The aim is to find the biaxial strain in the (0001) plane at which AlBPN (P3m1) has a basal-plane lattice thermal conductivity at 300 K of 162.0 W/(m K), to within 4.0 W/(m K). Calculations use PBEsol in VASP. The choice of setting is limited to 0, +0.8, +1.6 and +2.4 %.

A first calculation at +1.6 % yields 184.1 W/(m K).
This is too high. One run does not show which way to go, so a second run is made at +2.4 %. It gives 160.1 W/(m K).
This lies within the tolerance. The search stops here, after two runs.
An interpolation between runs puts the exact value of 162.0 W/(m K) at about +2.337 %.